**The biaxial strain in the (100) plane at which Si5GeSn2 (Pm) reaches the wanted volume per atom**

I looked for the biaxial strain in the (100) plane at which Si5GeSn2 (Pm) has a volume per atom of 25.688 Å³, within 0.080 Å³. The runs used PBEsol in SIESTA. The calculations can only be done at 0, +1.5, +3 and +4.5 %, so those are the values to pick from.

I started at +1.5 %. That gave 24.588 Å³. So far the value is too low. Since stretching a crystal usually gives it more volume, the next setting should be +4.5 %. It gives 25.646 Å³. This lies within the tolerance of the target. The search took two runs.